The search looks for the strain along [010] under uniaxial stress that brings the volume per atom of WAs2 (C2/m) to 16.964 Å³ within 0.010 Å³, using OFR2 calculations in VASP 6.6.1. Calculations can be run at 0, +1, +2 and +3 % and at no other settings.

Run 1 at 0 %: 16.878 Å³. With the value too low, the search moves toward +2 % because stretching a crystal usually gives it more volume. That run gives 17.054 Å³. The last two runs give a linear estimate of about +1.0 %, so the next run is at +1 %, the nearest available setting. It gives 16.968 Å³. This meets the target 16.964 Å³ within the tolerance. The search ends here, after three runs.